Question: which biaxial strain in its plane gives Pt4SnSe10 (single layer) a band gap of 1.110 eV, to within 0.004 eV? Runs with CP2K at the PBE level settle it. Runs are available only at 0, +1, +2 and +3 %.

The first run, at 0 %, gives 1.071 eV.

Since the first run was already at an end of the range and came out too low, all remaining settings lie on one side. +2 % is next and gives 1.134 eV.

A straight line through the last two runs reaches the target near +1.2 %. The nearest available setting, +1 %, gives 1.107 eV.

That is within tolerance, so no further run is needed. The search took three runs.

Every run, listed in the order it was made:

```
strain (%),band gap (eV)
0,1.071
2,1.134
1,1.107
```